In this part I wanted to find out which of 9 crystals that contain zirconium has a mean nearest-neighbour distance of 2.2054 Å, within 0.0200 Å. I calculated the mean nearest-neighbour distance for one candidate at a time with MACE-MPA-0 in MACE.

I started from the known mean atomic mass of the candidates, listed below.

| candidate | structure | mean atomic mass (u) |
|---|---|---|
| ZrWTe8 | P422 | 129.59 |
| Zr5TiN6 | C2/m | 49.00 |
| ZrSi2GeO8 | I-4m2 | 29.00 |
| ZrHfO4 | I4_1md | 55.62 |
| ZrTiVN3 | Imm2 | 38.68 |
| BaZrN2 | R-3m | 64.14 |
| ZrSi2SnO8 | Pm | 32.84 |
| Sr2ZrSnO6 | P4/mbm | 48.12 |
| Ca2ZrHfO6 | P4/mmm | 44.59 |

Among crystals that contain zirconium, a higher mean atomic mass mostly goes with a larger mean nearest-neighbour distance, according to earlier results. This helped me decide which candidate to try. For ZrTiVN3, the first candidate, I got a mean nearest-neighbour distance of 2.1190 Å. The value was too low. I therefore picked Sr2ZrSnO6, with a higher mean atomic mass of 48.12 u, and got 2.1940 Å. So this is the crystal I was searching for, and I stopped at this point.